The question was which of these 11 crystals that contain cobalt reaches a transverse speed of sound of 3.594 km/s, give or take 0.060 km/s. I worked through them one by one with PET-OMat-S+D3(BJ) in UPET 0.3.1. The table below lists the mean nearest-neighbour distance of each candidate, which I took from earlier calculations.

| candidate | mean nearest-neighbour distance (Å) |
|---|---|
| Na2GaCoO4 (C2/m) | 2.0539 |
| ZrTiCo2Sb2 (P-4m2) | 2.5582 |
| Co2SbAsS2 (P2_1) | 2.3078 |
| ZrTiCo2P2 (P-4m2) | 2.3741 |
| NaLiAlCoO4 (Cm) | 1.9694 |
| Co4SbAs3S4 (R3) | 2.2876 |
| TiCoBi (half-Heusler) | 2.5793 |
| ZrTiCo2As2 (P-4m2) | 2.4391 |
| Co4Sb3AsS4 (R3) | 2.3341 |
| ZrTiCo2Bi2 (P-4m2) | 2.6173 |
| TiCoAs (half-Heusler) | 2.3986 |

For crystals that contain cobalt, previous results suggest that a larger mean nearest-neighbour distance tends to mean a lower transverse speed of sound, and I picked candidates accordingly.

1. The first crystal I calculated was ZrTiCo2P2, which gave 4.068 km/s.
2. The result exceeded the target, and a candidate with a larger mean nearest-neighbour distance was chosen, TiCoBi at 2.5793 Å. This gave 2.572 km/s.
3. Following a straight line through the last two results, the target lies at a mean nearest-neighbour distance of about 2.4391 Å. The nearest crystal left is ZrTiCo2As2 (2.4391 Å), and its result was 3.533 km/s.
4. From a linear estimate based on the last two results, the target should be near a mean nearest-neighbour distance of 2.4302 Å. The closest remaining candidate is TiCoAs, at 2.3986 Å, which gave 3.577 km/s.

So this is the crystal I was looking for, and I stopped after four runs.